Suppose we want the mean nearest-neighbour distance of BaSn2PbO6 (P4/mmm) to be 2.2378 Å, within 0.0005 Å. At which strain along [001] under uniaxial stress does this happen? We find out through calculations with PBE, run in GPAW 26.7.0. Only -0.5, 0, +0.5 and +1 % are available as settings for the runs, and any answer must be chosen from among them.

A first run at -0.5 % gives us 2.2346 Å. Because the current value is too low, we need to push it the other way. Here a basic physical fact helps: stretching a crystal usually moves its atoms apart. Following it, we choose +0.5 % and obtain 2.2410 Å. A straight line through the last two runs reaches the target at about 0.00 %. The nearest setting available is 0 %, and it gives 2.2378 Å. The result lies within the tolerance, which means the search is finished. Reaching 2.2378 Å took three runs.